Searching crystals that contain molybdenum for a chosen elastic constant C11

One by one, 10 crystals that contain molybdenum are calculated with PET-OMat-S in UPET, with the goal of finding an elastic constant C11 of 555 GPa within 10 GPa.

Earlier calculations provide the mean nearest-neighbour distance for all of the candidates, summarised in the table that follows.

```
candidate,mean nearest-neighbour distance (Å)
Ta2InMo (Heusler),2.87
HfNb3Mo2C3 (P3m1),2.18
TaWMoP3 (R3),2.48
Cr2W3MoN6 (R3),2.12
Ta2WMoN4 (P-6m2),2.20
Pt2WMo (P4/mmm),2.73
Ru3MoSi4 (P-6m2),2.48
Al2MoO6 (P-31m),1.91
CrW2MoN4 (P3m1),2.14
Al5CuWMo (P4/mmm),2.68
```

Earlier results give a useful pointer here: among crystals that contain molybdenum, those with a larger mean nearest-neighbour distance tend, in most cases, to have a lower elastic constant C11.

1. For Al5CuWMo, the first candidate, the calculated elastic constant C11 is 256 GPa.
2. Since the value is too low, we move to a crystal with a smaller mean nearest-neighbour distance, namely Cr2W3MoN6 at 2.12 Å. Its result is 553 GPa.

That crystal meets the target within the tolerance, so the search concludes here, having taken two runs.